Screening of crystals of space group C2/m for a target transverse speed of sound

Among 10 crystals of space group C2/m, one with a transverse speed of sound of 3.872 km/s, within 0.080 km/s, was sought. The transverse speed of sound was calculated for one candidate at a time with UPET at the PET-OMat-S level. For each candidate, the volume per atom was determined in earlier calculations. These values are listed in the following table.

| candidate | volume per atom (Å³) |
|---|---|
| Ni2BC | 8.23 |
| V2Mn2O7 | 13.33 |
| Zr2HfCN2 | 12.30 |
| MnSb4 | 26.88 |
| MnCoSb6 | 24.71 |
| Ti3WO8 | 11.12 |
| Ti6CN5 | 9.72 |
| Pt2MoSnS8 | 22.09 |
| Nb5C2N3 | 11.28 |
| FeCo2Pt3 | 13.66 |

For crystals of space group C2/m, it was found earlier that the transverse speed of sound is mostly lower where the volume per atom is larger. This trend is used in selecting candidates.

The first candidate was Ti6CN5, for which a transverse speed of sound of 5.628 km/s was obtained. Since the last result was too high, a candidate with a larger volume per atom was taken. For Pt2MoSnS8 (22.09 Å³), 2.071 km/s was obtained. A linear estimate from the last two results indicated a volume per atom of about 15.83 Å³. The nearest remaining candidate, FeCo2Pt3 (13.66 Å³), yielded 2.486 km/s. A result below the target was obtained, so Ti3WO8 was selected, having a smaller volume per atom of 11.12 Å³. The calculation gave 3.836 km/s. This crystal is therefore the one that was sought, and the search is ended.